### Target maximum zone-centre phonon frequency without LO shift among crystals that contain arsenic

One candidate at a time, MACE-MPA-0+D3(BJ) calculations in MACE 0.3.16 give the maximum zone-centre phonon frequency without LO shift of 10 crystals that contain arsenic, until one reaches 308.5 cm⁻¹ within 20.0 cm⁻¹. Earlier calculations provide the mean nearest-neighbour distances below for the candidates.

| candidate | structure | mean nearest-neighbour distance (Å) |
|---|---|---|
| In5As3P2 | R3m | 2.600 |
| VAsO5 | Pmn2_1 | 1.727 |
| SbAsTe2Se | R3m | 2.884 |
| Al2In3As5 | Cm | 2.525 |
| Ge2AsP | Cm | 2.402 |
| Mg2CdAs2 | P-3m1 | 2.694 |
| Al4SbAs3 | P-43m | 2.482 |
| Na2NbAsO6 | R32 | 1.862 |
| AsS2 | C2/m | 2.190 |
| Al2AsCNO | R-3m | 1.964 |

The choice is guided by earlier results for crystals that contain arsenic: where the mean nearest-neighbour distance is larger, the maximum zone-centre phonon frequency without LO shift is mostly lower.

The search begins with Na2NbAsO6, at 848.4 cm⁻¹. Since the value exceeds the target, In5As3P2 follows, with a larger mean nearest-neighbour distance (2.600 Å) and a result of 328.3 cm⁻¹. The result meets the target of 308.5 cm⁻¹ within tolerance, and the search ends with this crystal after two runs.